This search looks for the strain along [1-100] under uniaxial stress at which NbN (WC type) reaches a minimum optical phonon frequency of 498.96 cm⁻¹, within 0.70 cm⁻¹. I ran the calculations with PET-MAD-S 1.6 in UPET. In this setup, runs are possible only at 0, +1, +2 and +3 %.

I started at +2 % and obtained 493.40 cm⁻¹.
The value is below the target. To find the direction, I tried +1 %, which gave 498.95 cm⁻¹.
The result lies within the tolerance of the target, so no further runs are needed.